## Search over strain along [1-100] under uniaxial stress for the target Fermi velocity of HfTiCN (R3m)

At which strain along [1-100] under uniaxial stress does the Fermi velocity of HfTiCN (R3m) reach 6.269 ×10⁵ m/s, within 0.010 ×10⁵ m/s? We answer this with PBE calculations in the unnamed plane-wave code. We can run calculations only at 0, +1.2, +2.4 and +3.6 %.

The search begins at 0 %, with a result of 6.408 ×10⁵ m/s.

The first run uses a setting at the end of the available range and gives a value that is too high. Only settings on one side remain, so the next run uses +2.4 %, which gives 6.270 ×10⁵ m/s.

This lies within the tolerance of the target, so the search ends here.